**Finding the thickness of a film with (10-10) faces that gives HgTe (wurtzite) its wanted minimum direct gap**

The task: find the thickness of a film with (10-10) faces that gives HgTe (wurtzite) a minimum direct gap of 1.01 eV, within 0.04 eV. We use HSE06 in VASP 6.6.1. The crystal structures come from an earlier relaxation with PBEsol. Only the settings 4, 8, 12 and 16 Å are available for a run, and the search stays within them.

The first run, at 4 Å, gives 1.63 eV. The search starts at the end of the available range, but the value there is too high. As a result, every remaining candidate lies on one side, and 8 Å comes next. It yields 1.31 eV.

The last step goes the right way but not far enough, so we move on to 16 Å. It gives 0.78 eV. Since the results at 8 Å and 16 Å bracket the target, we try 12 Å, which lies between them, and obtain 0.99 eV. This meets the target of 1.01 eV within the tolerance, after four runs in total.